## Tuning BaTe (rock salt) to a set density through the strain along [001] under uniaxial stress

Target: a density of 5.116 g/cm³ for BaTe (rock salt), within 0.005 g/cm³. The strain along [001] under uniaxial stress is varied. Runs use PBE+D3(BJ) in Quantum ESPRESSO. Runs are available only at -0.75, 0, +0.75 and +1.5 %.

The search starts at 0 %. The result is 5.180 g/cm³. Current value: too high. It is known that stretching a crystal usually lowers its density. That points to +1.5 %, which gives 5.117 g/cm³. This is within the tolerance. The search ends.